# Searching among films that contain lutetium for a crystal with a chosen surface energy

Among 10 films that contain lutetium, one with a surface energy of 1.29 J/m² within 0.03 J/m² is sought. The calculations use LDA in VASP, one candidate at a time.

Each candidate's mean nearest-neighbour distance, taken from earlier calculations, appears in the following table.

```json
[
  {"candidate": "LuNi2B2C(100)", "crystal structure": "I4/mmm", "film": "5.1 Å", "mean nearest-neighbour distance (Å)": 1.7993},
  {"candidate": "LuMg3(111)", "crystal structure": "Cu3Au type", "film": "13.0 Å", "mean nearest-neighbour distance (Å)": 3.1526},
  {"candidate": "LuScO3(11-20)", "crystal structure": "P3m1", "film": "3.4 Å", "mean nearest-neighbour distance (Å)": 1.9800},
  {"candidate": "LuYN2(110)", "crystal structure": "P4/mmm", "film": "4.7 Å", "mean nearest-neighbour distance (Å)": 2.2102},
  {"candidate": "LaLuN2(110)", "crystal structure": "P4/mmm", "film": "9.9 Å", "mean nearest-neighbour distance (Å)": 2.3085},
  {"candidate": "LaLuO3(100)", "crystal structure": "Pnma", "film": "5.9 Å", "mean nearest-neighbour distance (Å)": 2.1239},
  {"candidate": "LuIn3(111)", "crystal structure": "Cu3Au type", "film": "5.2 Å", "mean nearest-neighbour distance (Å)": 2.9757},
  {"candidate": "LuPtBi(110)", "crystal structure": "half-Heusler", "film": "4.6 Å", "mean nearest-neighbour distance (Å)": 2.6690},
  {"candidate": "LuScAlN3(010)", "crystal structure": "Imm2", "film": "9.0 Å", "mean nearest-neighbour distance (Å)": 2.1179},
  {"candidate": "LuCoTeSe(11-20)", "crystal structure": "P3m1", "film": "3.7 Å", "mean nearest-neighbour distance (Å)": 2.4509}
]
```

For films that contain lutetium, earlier results indicate that surface energy mostly falls where mean nearest-neighbour distance is larger. The search uses this to pick candidates.

The first candidate is LuMg3(111), with a surface energy of 0.98 J/m². Since the result is too low, LuPtBi(110) is chosen next for its smaller mean nearest-neighbour distance of 2.6690 Å, and it gives 1.23 J/m². From the last two results, a straight line points to a mean nearest-neighbour distance of about 2.5529 Å. Closest to that is LuCoTeSe(11-20), with 2.4509 Å, which gives 0.73 J/m². The result for LuCoTeSe(11-20) moved away from the target, against the rule of thumb, so mean nearest-neighbour distance is not all that counts. The search goes on. Since the result is too low, LuScO3(11-20) is chosen next for its smaller mean nearest-neighbour distance of 1.9800 Å, and it gives 1.56 J/m². Next, LaLuO3(100) is chosen, since its mean nearest-neighbour distance of 2.1239 Å lies nearest to the 2.1332 Å given by a straight line through the last two results. It gives 1.30 J/m². Being within the tolerance, this crystal concludes the search.